At which biaxial strain in the (001) plane does the volume per atom of Sr2HfRuO6 (C2/m) reach 12.98 Å³, to within 0.04 Å³? Calculations with r2SCAN in VASP answer this. The available settings are 0, +1.5, +3 and +4.5 %, and no others.

At 0 %, the first calculation gives 12.86 Å³. The value so far is too low. Since stretching a crystal usually gives it more volume, the next setting is +1.5 %, on the side this points to. It gives 13.05 Å³. No available setting reaches 12.98 Å³ within the tolerance. The target sits between the neighbouring settings 0 % and +1.5 %, and a straight line between their results meets it at about +0.9 %. The nearer of the two is +1.5 %, which gives 13.05 Å³.